Using PBE+U in VASP, the volume per atom is calculated for candidates from a set of 13 crystals that contain potassium, one after another, until one reaches 15.43 Å³ within 0.20 Å³. Before the search, the mean atomic mass of all candidates is known. The values are given below.

| candidate | structure | mean atomic mass (u) |
|---|---|---|
| K2CoSiO4 | Pc | 29 |
| K2CrF5 | C2/m | 28 |
| K6Mn2O7 | P2_1/c | 30 |
| K2MnCrF7 | Imma | 29 |
| K2NiS2O6 | R-3m | 27 |
| K2Fe2Sb2O7 | P-3m1 | 42 |
| KNaCoF4 | P4/mmm | 28 |
| K2Ni2Bi2O7 | P-3m1 | 56 |
| K3Mn2SbO6 | C2/m | 37 |
| K3YNi2O6 | Pnnm | 35 |
| K2V6O13 | C2/m | 28 |
| K3Co2F9 | P6_3/mmc | 29 |
| KGdAsP | P2_12_12_1 | 76 |

The choice is guided by earlier results for crystals that contain potassium, in which a higher mean atomic mass was mostly accompanied by a larger volume per atom.

1. The first calculation is made for KNaCoF4 and yields 14.88 Å³.
2. Because the last result is too low, the search moves to a crystal with a higher mean atomic mass, namely K6Mn2O7 (30 u). The result is 19.09 Å³.
3. Because the last result is too high, the search moves to a crystal with a lower mean atomic mass, namely K2CoSiO4 (29 u). The result is 15.38 Å³.

That result is within the tolerance, so this is the crystal that was sought.